Matching a wanted electron affinity among films with (110) faces

Here the aim is to find, among 12 films with (110) faces, one with an electron affinity of 3.46 eV, within 0.10 eV. The calculations use HSE06@PBE in GPAW 26.7.0 and cover one candidate at a time. The crystal structures had been relaxed with PBEsol before these calculations. For each candidate, the band gap is already known from earlier calculations. The following table gives these values.

```
candidate,crystal structure,film,band gap (eV)
In2Ge2O7(110),C2/m,5.2 Å,3.4
Na3Li3I2Cl4(110),P2/m,10.4 Å,4.2
LiI(110),rock salt,6.3 Å,4.1
PbS(110),rock salt,8.3 Å,1.9
MgSiN2(110),I-42d,11.4 Å,4.0
Cs2SiF6(110),Fm-3m,12.5 Å,8.6
GaN(110),zinc blende,15.9 Å,2.8
AlAs(110),zinc blende,18.1 Å,1.6
SiC(110),zinc blende,"13.9 Å, H-capped",2.6
LiAgTe(110),half-Heusler,6.9 Å,1.4
CsKS(110),half-Heusler,8.2 Å,2.5
NaAgCl2(110),P4/mmm,5.5 Å,3.3
```

The choice is guided by earlier results. For films with (110) faces, those with a larger band gap mostly show a smaller electron affinity. MgSiN2(110) is the first candidate. Its electron affinity is 2.24 eV. This is too low. So the next candidate should have a smaller band gap. It is PbS(110), with a band gap of 1.9 eV. It gives 3.12 eV. The result is too low. The next candidate is LiAgTe(110), with a smaller band gap of 1.4 eV. It gives 3.43 eV. That matches the target. No further crystal needs to be checked.